The aim is to find the strain along [0001] under uniaxial stress at which the band gap of Si3Ge3N8 (R3) reaches 2.847 eV, within 0.005 eV. Calculations with LDA in CP2K are used. Structural relaxation preceded these calculations and was done with PBE. Runs can be made at -0.5, 0, +0.5 and +1 % and at no other settings.

The run at 0 % comes first and gives 2.930 eV. The value is too high. With a single run the direction is unclear, so a second run is made at +0.5 %. It gives 2.901 eV. A linear estimate from the last two runs gives about +1.43 %. The closest setting available is +1 %, which yields 2.844 eV. With the target of 2.847 eV met within tolerance, no further run is needed. The search took three runs.